The question here is at which biaxial strain in the (001) plane the minimum direct gap of ZnPbP2 (I-42d) reaches 0.81 eV, within 0.01 eV. I answer it with calculations using HISS in the unnamed code. For reference, the settings that can be run are 0, +1, +2 and +3 %. Values in between cannot be computed directly.

The first run, at 0 %, gives 0.99 eV.

The starting point was the extreme setting, and the value it produced was too high. Because no setting lies further out, the remaining candidates are all on one side. Running +2 % gives 0.81 eV.

That is close enough to the target of 0.81 eV, and the search stops after two runs.